## Target volume per atom of BaSrRu2O6 (Imm2) and the pressure that yields it

We search for the pressure at which the volume per atom of BaSrRu2O6 (Imm2) reaches 11.27 Å³ within 0.05 Å³, using PBEsol calculations in VASP 6.6.1. The available settings are limited to 0, 5, 10 and 20 GPa.

At 0 GPa, the first calculation yields 12.37 Å³. The current value is too high. Since pressure lowers the volume per atom, the next run uses 5 GPa and gives 12.05 Å³.

The last two runs define a straight line that meets the target at about 17.2 GPa. We therefore calculate at 20 GPa, the nearest option, which gives 11.29 Å³. This lies within the tolerance of the target, and the search ends here.